This section determines the biaxial strain in the (001) plane at which the minimum direct gap of Al2AsP (P-4m2) reaches 2.06 eV, within 0.01 eV. The answer is obtained from HSE06@PBE calculations in GPAW. Geometries were taken from a prior relaxation with PBEsol. The available runs are restricted to the settings -1, 0, +1 and +2 %.

A first calculation at 0 % gives 2.14 eV. As the value is too high and its dependence on the setting is not yet known, the next run is placed at -1 %. It gives 2.16 eV. Since the last step increased the distance to the target, the setting is changed to +1 %, on the opposite side. The result is 2.05 eV. With this result the target of 2.06 eV is met within the tolerance, and the search ends.